This search looks for the biaxial strain in its plane that gives ScTeCl (single layer) a band gap of 1.01 eV, within 0.02 eV. All runs use PBEsol in GPAW. The choice is limited to 0, +1, +2 and +3 %. Runs at other settings are not possible.

Run 1, at +1 %: 0.90 eV. Below target. With one point the trend is unknown, so +3 % is tried next. Result: 1.12 eV. Drawing a straight line through the two latest runs points to about +2.0 %. So the next run is at +2 %, which gives 1.01 eV. This is within the tolerance. The search ends here.